Finding the isotropic strain that gives TiAl (P4/mmm) the wanted shortest interatomic distance

We look for the isotropic strain that gives TiAl (P4/mmm) a shortest interatomic distance of 2.826 Å, within 0.004 Å. Each run is an r2SCAN calculation in the unnamed plane-wave code. You can run the calculation at 0, +0.5, +1, +1.5, +2, +2.5 and +3 %, but at no other setting.

Run 1 is at 0 %. We get 2.813 Å. The value so far is too low. Since stretching the lattice lengthens the bonds, we move to +1 %. It gives 2.841 Å. A straight line through the last two runs reaches the target at about +0.46 %. The nearest available setting is +0.5 %. It gives 2.827 Å. This lies within the tolerance. The search took three runs.

For reference, the table below lists the runs in the order in which they were carried out.

```json
[
  {"strain (%)": 0, "shortest distance (Å)": 2.813},
  {"strain (%)": 1, "shortest distance (Å)": 2.841},
  {"strain (%)": 0.5, "shortest distance (Å)": 2.827}
]
```